## Matching a target volume per atom within crystals of space group P1

This search covers 15 crystals of space group P1. It looks for a volume per atom of 11 Å³, within 1 Å³. Each run is a PBE calculation in VASP for a single candidate. The table lists the known mean atomic mass of each candidate.

| candidate | mean atomic mass (u) |
|---|---|
| Be2S3 | 23 |
| Be5Te2 | 43 |
| Mg2Br3 | 58 |
| TaAl3N4 | 40 |
| TlH4 | 42 |
| Ta3NbAl16 | 53 |
| Al2GaAs3 | 58 |
| ZnBe3Te4 | 75 |
| Be | 9 |
| Ta10NbAl4W | 137 |
| Zn3Se2S | 64 |
| Pb4TeSe3 | 149 |
| ZnCd2S3 | 64 |
| Si13C3 | 25 |
| CuI | 95 |

Among crystals of space group P1, a higher mean atomic mass mostly goes with a larger volume per atom. Earlier results show this. The search uses it as a guide. ZnCd2S3 is calculated first. It gives 24 Å³. Since the value is too high, Be2S3 follows. Its mean atomic mass of 23 u is lower. The calculation gives 16 Å³. Too high. The next pick is Be, whose mean atomic mass is lower, at 9 u. It gives 8 Å³. Outcome: no crystal found. Range expected for the mean atomic mass: 9 u to 23 u. This range follows from the results so far and the search rule. No untried candidate lies within it. Closest result: 8 Å³, obtained for Be. Runs made in total: three runs.